The task is to find the biaxial strain in the (0001) plane that gives ZnCdSe2 (R3m) a mean nearest-neighbour distance of 2.4898 Å. The result may differ from the target by 0.0010 Å. Each run uses PBE+D3(BJ) in GPAW 26.7.0. The available settings are limited to -1, 0, +1 and +2 %.

The first run is at 0 %. It gives 2.4976 Å. At this point the value is too high. The relevant fact is that stretching a crystal usually moves its atoms apart. This points to -1 % as the next setting. The run gives 2.4902 Å. The result falls inside the tolerance. The search is complete.